The exercise asked at which biaxial strain in the (001) plane the minimum direct gap of InHO2 (Pmn2_1) reached 2.772 eV, within 0.005 eV. Calculations with r2SCAN+D4 in VASP were used to answer it. Runs could be carried out only at -3.6, -2.4, -1.2 and 0 %, so the search was restricted to these settings.

At 0 %, the first calculation gave 2.601 eV.

With the first run at the end of the available range and its result too low, every remaining candidate lay on one side. We took -1.2 % next and obtained 2.740 eV.

Since the last step had not gone far enough, we continued to -2.4 %, which gave 2.759 eV.

Drawing a straight line through the last two results, we estimated the target at about -3.2 %. We ran at -3.6 %, the nearest available setting, and obtained 2.772 eV.

The value was within the tolerance of the target, which ended the search.